A screen of crystals of space group P-4m2 by formation energy

The aim is to find, among 13 crystals of space group P-4m2, a crystal with a formation energy of -0.42 eV/atom within 0.03 eV/atom. Candidates are calculated one after another with SevenNet-l3i5 in SevenNet.

Already available for all candidates is the mean atomic mass, shown in the table.

| candidate | mean atomic mass (u) |
|---|---|
| Ga2SbAs | 84.03 |
| In2SbAs | 106.58 |
| Gd2MnFeSi2 | 80.24 |
| LiIn3P2Te2 | 83.57 |
| Ba3Na2SrLi2H12 | 28.58 |
| La2MnFeSi2 | 74.13 |
| FeCoNi3Pt3 | 109.51 |
| LaNbO4 | 49.30 |
| In6SbAs2P3 | 87.79 |
| ZrTi3Se8 | 72.22 |
| MnCoNi3Pt3 | 109.40 |
| Al2SbAs | 62.66 |
| ZnGeAs2 | 71.96 |

Among crystals of space group P-4m2, a higher mean atomic mass mostly goes with a higher formation energy, according to earlier results. The search uses this to choose the next candidate.

The search begins with LaNbO4. Its formation energy is -2.76 eV/atom.

Too low. A higher mean atomic mass should help, so MnCoNi3Pt3 (109.40 u) comes next and yields -0.19 eV/atom.

A linear estimate from the last two results places the target near a mean atomic mass of 104.02 u. The closest remaining candidate is In2SbAs (106.58 u), which yields -0.16 eV/atom.

Against expectation, In2SbAs gives a value further from the target, so the mean atomic mass is only part of the picture. The search continues. To bring the value down, the search moves to a lower mean atomic mass. With 87.79 u, In6SbAs2P3 is chosen, and it gives -0.21 eV/atom.

To bring the value down, the search moves to a lower mean atomic mass. With 80.24 u, Gd2MnFeSi2 is chosen, and it gives -0.60 eV/atom.

A linear estimate based on the last two results points to a mean atomic mass of about 83.72 u, and LiIn3P2Te2, the nearest remaining candidate at 83.57 u, yields -0.44 eV/atom.

This is the crystal that was sought, and no further candidates need to be checked.